We search for the biaxial strain in the (11-20) plane that gives Ga2InP3 (P3m1) a volume per atom of 23.11 Å³ within 0.05 Å³. The volume per atom is calculated with GFN1-xTB in tblite. Only the settings -3.6, -2.4, -1.2 and 0 % are available for calculation.

A first calculation at 0 % gives 23.45 Å³. The last result was too high. The relevant physical fact is that stretching a crystal usually gives it more volume. Accordingly, -2.4 % was chosen next. This run gave 22.77 Å³. The last two runs, joined by a straight line, point to about -1.2 %. The closest available setting, -1.2 %, gives 23.10 Å³. This result matches the target of 23.11 Å³ within the tolerance. The search ends here, after three runs.